The aim here is to find the strain along [010] under uniaxial stress at which GaIn3N4 (Pm) attains a volume per atom of 15.043 Å³, to within 0.008 Å³. The answer comes from calculations with PET-OMat-S, run in UPET 0.3.1. Calculations are available only at the following settings: -0.8, 0, +0.8 and +1.6 %.

Starting at 0 % gives a value of 14.936 Å³. It is well established that stretching a crystal usually gives it more volume. As the current result was too low, the setting +1.6 % was the sensible next choice, and it returned 15.046 Å³. The result falls within the tolerance, which concludes the search. Interpolation suggests that the precise value of 15.043 Å³ lies at around +1.556 %.